We determine the share of Pd replaced by Ni at which Pd4SiGe3 (P2_1/m) has a bulk modulus of 128 GPa. The tolerance is 1 GPa. Calculations use PET-OMat-S as implemented in UPET 0.3.1. Calculations are available only at 25, 62.5, 75 and 100 %.

We start at 100 %. This gives 140 GPa. The first run used a setting at one end of the range and gave a value that is too high. Only settings on one side remain. The next run therefore uses 62.5 %, which gives 132 GPa.

The last step went the right way but not far enough. We continue to 25 %. It gives 128 GPa. This agrees with the target within the tolerance, and the search ends.